The question for Cu6PtIr3 (P-6m2) is at which pressure its lattice parameter c reaches 21.466 Å, within 0.020 Å. We answer it with SevenNet-0 calculations in SevenNet. The settings available for runs are 0, 2, 4, 6 and 8 GPa, and only those.

Our first run is at 2 GPa. It comes out at 21.411 Å.

So far the result is too low. We know that pressure usually shortens the lattice parameters, so that points to 0 GPa as the next setting. It gives 21.516 Å.

The search ends without a match. 0 GPa and 2 GPa are neighbouring settings whose results bracket 21.466 Å, yet both miss the tolerance. Best available: 0 GPa, with 21.516 Å. Interpolating linearly between them gives about 1.0 GPa.